# Search over the share of Te replaced by S for a desired lattice parameter a of CdCu2SnTe4 (I-42m)

The question here is at which share of Te replaced by S the lattice parameter a of CdCu2SnTe4 (I-42m) reaches 6.18 Å, within 0.01 Å. We answer it with r2SCAN calculations in VASP. We were able to run the calculations at 0, 6.25, 12.5 and 25 %, and at no other settings.

Starting at 25 %, we obtain 6.09 Å.

Since the value from the first run is too low and that run already used the end of the range, every remaining candidate lies on one side. The next candidate, 12.5 %, gives 6.18 Å. This is within the tolerance, and the search ends with two runs in total.